The task is to pick out, from 11 crystals that contain lanthanum, a crystal whose maximum zone-centre phonon frequency without LO shift is 335.5 cm⁻¹ within 20.0 cm⁻¹. Each candidate is calculated in turn with rev-vdW-DF2, using CP2K 2026.2. We already have the volume per atom of each candidate from earlier calculations. I have listed them here:

```json
[
  {"candidate": "LaIrP (I4_1md)", "volume per atom (Å³)": 20.80},
  {"candidate": "LaSe (rock salt)", "volume per atom (Å³)": 28.41},
  {"candidate": "LaAg2 (P6/mmm)", "volume per atom (Å³)": 24.67},
  {"candidate": "LaCuO2 (R-3m)", "volume per atom (Å³)": 18.43},
  {"candidate": "LaGa2 (P6/mmm)", "volume per atom (Å³)": 23.89},
  {"candidate": "LaSn3 (Cu3Au type)", "volume per atom (Å³)": 28.98},
  {"candidate": "LaYGa4Rh6 (P6/mmm)", "volume per atom (Å³)": 17.47},
  {"candidate": "LaH2 (fluorite)", "volume per atom (Å³)": 14.96},
  {"candidate": "LaYAl4Rh6 (P6/mmm)", "volume per atom (Å³)": 17.32},
  {"candidate": "LaPb3 (Cu3Au type)", "volume per atom (Å³)": 31.34},
  {"candidate": "LaPd3 (Cu3Au type)", "volume per atom (Å³)": 18.85}
]
```

In earlier results for crystals that contain lanthanum, the ones with a larger volume per atom were mostly the ones whose maximum zone-centre phonon frequency without LO shift was lower, and that guided the order of the search. Starting with LaSe, the result was 181.8 cm⁻¹. That is too low, so the next candidate has a smaller volume per atom: LaAg2, with 24.67 Å³. It gave 145.1 cm⁻¹. The result for LaAg2 did not follow the rule of thumb and moved away from the target. The volume per atom is clearly not the only thing that matters, so I kept going. Since the result is below the target, I moved to a smaller volume per atom and took LaIrP (20.80 Å³), which gave 324.7 cm⁻¹. That matches the target of 335.5 cm⁻¹ within the tolerance, so this is the crystal I was looking for. It took three runs to find it.